This search covers 15 crystals of space group Pm. It looks for a density of 10.776 g/cm³, within 0.300 g/cm³. Each run is a PBEsol calculation in VASP 6.6.1 for a single candidate. For each candidate, the mean atomic mass is already known. It is given below.

| candidate | mean atomic mass (u) |
|---|---|
| Al4AsP3 | 34 |
| Pd2Ir2Si3Ge | 94 |
| GaInB2N4 | 33 |
| ZnBe3SO3 | 22 |
| Hf5GeN8 | 77 |
| Ga3AlN4 | 37 |
| HfTi3Si2Ge2 | 65 |
| Pt2Te3Se | 142 |
| Al6AsN5 | 26 |
| Ni4Pt3IrSi8 | 77 |
| HfTiCr2N2 | 60 |
| AlIn7AsP7 | 70 |
| Zr3Si5Ge4C4 | 47 |
| Cd3HgS4 | 83 |
| Al7BSb4As4 | 62 |

The choice of candidates relies on earlier results for crystals of space group Pm. There, the density mostly rises with the mean atomic mass. Those with a higher mean atomic mass mostly have a higher density.

The first candidate is Al6AsN5. Its density comes out as 3.534 g/cm³. The value lies below the target. So the next candidate should have a higher mean atomic mass. Pd2Ir2Si3Ge is chosen, at 94 u. Its result is 10.618 g/cm³. Pd2Ir2Si3Ge gives 10.618 g/cm³. This is close enough to 10.776 g/cm³. In total, two runs were made.